The goal is a crystal with an ionisation energy of 6.64 eV. A deviation of up to 0.05 eV is accepted. There are 9 films with (11-20) faces to choose from. We calculate them one by one with HSE06+D3(BJ) in VASP. The geometries come from an earlier relaxation with PBE.

The band gap of each candidate is known from earlier calculations. The values are listed below.

| candidate | crystal structure | film | band gap (eV) |
|---|---|---|---|
| CdHgSeS(11-20) | P3m1 | 8.6 Å | 2.0 |
| ZnGeN2(11-20) | R3m | 9.7 Å | 1.2 |
| Al3SbAsP(11-20) | P3m1 | 8.2 Å | 1.6 |
| AlGaBiSb(11-20) | R3m | 4.5 Å | 1.6 |
| Al4AsP3(11-20) | R3m | 5.9 Å | 1.0 |
| GaAgSbCl(11-20) | R3m | 4.4 Å | 2.8 |
| ZnCdTe2(11-20) | R3m | 9.0 Å | 2.3 |
| Na6BiSb(11-20) | P-6m2 | 13.6 Å | 0.4 |
| Cd2SeS(11-20) | P3m1 | 4.3 Å | 3.2 |

In earlier results for films with (11-20) faces, the band gap and the ionisation energy mostly rise together. A larger band gap thus points to a higher ionisation energy. This guides the choice.

The search begins with Al4AsP3(11-20), which gives an ionisation energy of 5.97 eV.

This lies below the target. We therefore try Al3SbAsP(11-20), whose band gap is larger, at 1.6 eV. Its result is 5.57 eV.

This result goes the wrong way. By the rule of thumb, Al3SbAsP(11-20) should have come closer. Clearly the band gap is not the only factor. The search continues. Since the result is too low, GaAgSbCl(11-20) comes next. Its band gap of 2.8 eV is larger. The calculation gives 5.97 eV.

Too low. The next candidate should have a larger band gap. Cd2SeS(11-20), at 3.2 eV, gives 6.63 eV.

This meets the target of 6.64 eV, so the search ends here.